Search over thickness of a film with (0001) faces for a given band gap of SiO2 (P3_221)

For SiO2 (P3_221), the thickness of a film with (0001) faces is sought at which the band gap equals 3.889 eV within 0.010 eV. The search uses PBEsol as implemented in SIESTA 5.4.2. The set of permitted settings is limited to 5.4, 9.1, 12.7 and 16.3 Å, and any run must use one of these.

Starting at 9.1 Å yields 3.781 eV. Too low so far. A second run, needed to establish the direction, is made at 16.3 Å and returns 3.889 eV. With this the target of 3.889 eV is met to within tolerance, and no further runs are needed.